Dependence of the density of MgZn5O6 (C222) on biaxial strain in the (010) plane

The aim is to find the biaxial strain in the (010) plane at which the density of MgZn5O6 (C222) reaches 5.261 g/cm³, within 0.004 g/cm³. This is determined by calculations with PET-OMAD-S in UPET 0.3.1. Runs can be carried out at -1.6, -0.8, 0, +0.8 and +1.6 % and at no other settings.

The first setting tested was −1.6 %, giving 5.285 g/cm³. Because stretching a crystal usually lowers its density, a result that is too high indicates on which side the next setting lies. 0 % was therefore run, giving 5.237 g/cm³. Joining the last two results by a straight line puts the target at roughly −0.80 %. At −0.8 %, the nearest available setting, the result was 5.260 g/cm³. This is within the tolerance of the target, and the search was ended after three runs.